Using PBEsol in VASP, we look for the strain along [001] under uniaxial stress at which the minimum direct gap of YAlGaN3 (Cm) equals 2.67 eV to within 0.02 eV. The crystal structures had been relaxed with PBE before these calculations. Keep in mind that calculations are available only at -1.5, -0.75, 0, +0.75 and +1.5 %, so the answer has to be one of these settings.

The first run, at −1.5 %, gives 2.30 eV. A value that is too low at an extreme setting leaves only one direction open. Accordingly, 0 % was examined next, and it gave 2.48 eV. The linear estimate through the last two runs is about +1.58 %. At +1.5 %, the nearest setting available, the result is 2.67 eV. This is within the tolerance, so the search stops here.